Here I looked for the share of P replaced by N that gives InP (zinc blende) a maximum zone-centre vibration frequency of 452.8 cm⁻¹, allowing a deviation of 10.0 cm⁻¹. All runs used PBEsol in VASP 6.6.1. Keep in mind that we can only run the calculations at 0, 25, 50, 75 and 100 %, so the answer has to be one of those settings.

A first run at 0 % gives 317.3 cm⁻¹.
Starting at an extreme setting has a useful consequence here: the value was too low, so every remaining candidate lies on the same side. The next run used 25 % and returned 428.2 cm⁻¹.
Still not there, although the change went the right way. The next setting is 50 %, further on, and it gives 453.5 cm⁻¹.
This result is within the tolerance, which ends the search.